Which of the 11 films that contain selenium reaches an ionisation energy of 6.04 eV, within 0.04 eV, follows from calculations with PBE in VASP 6.6.1, run for one candidate at a time.

Earlier calculations give the mean nearest-neighbour distance of each candidate, as the following table lists.

| candidate | crystal structure | film | mean nearest-neighbour distance (Å) |
|---|---|---|---|
| MgHg2Te2Se(100) | I-4m2 | 6.9 Å | 2.7392 |
| Ti3Se2O4(001) | – | 7 Å, Se at the surface | 2.0564 |
| SnSe2(001) | Fd-3m | 8.3 Å | 2.6839 |
| Al2SeS(100) | Pmn2_1 | 11.2 Å | 2.3014 |
| In2Se3(110) | Imm2 | 3.9 Å | 2.5444 |
| Cd3SeS2(11-20) | P3m1 | 4.3 Å | 2.5065 |
| KNaSe(100) | Pnma | 8.1 Å | 2.9790 |
| Mg3Se2S(11-20) | P3m1 | 8.3 Å | 2.4704 |
| ZnSe(11-20) | wurtzite | 4.0 Å | 2.3993 |
| Si2SeO3(001) | – | 7 Å, Se at the surface | 1.7013 |
| MgCdSeS(11-20) | P3m1 | 8.4 Å | 2.4896 |

In earlier results for films that contain selenium, the ionisation energy is mostly lower when the mean nearest-neighbour distance is larger. The candidates are chosen with this in mind.

1. The first result, for In2Se3(110), is 5.73 eV.
2. Since the value lies below the target, the search picks Mg3Se2S(11-20), whose mean nearest-neighbour distance of 2.4704 Å is smaller. It gives 6.24 eV.
3. Since the value lies above the target, the search picks Cd3SeS2(11-20), whose mean nearest-neighbour distance of 2.5065 Å is larger. It gives 5.93 eV.
4. Too low. A candidate with a smaller mean nearest-neighbour distance follows, namely MgCdSeS(11-20) at 2.4896 Å, and yields 6.06 eV.

This matches the target of 6.04 eV, and the search ends after four runs.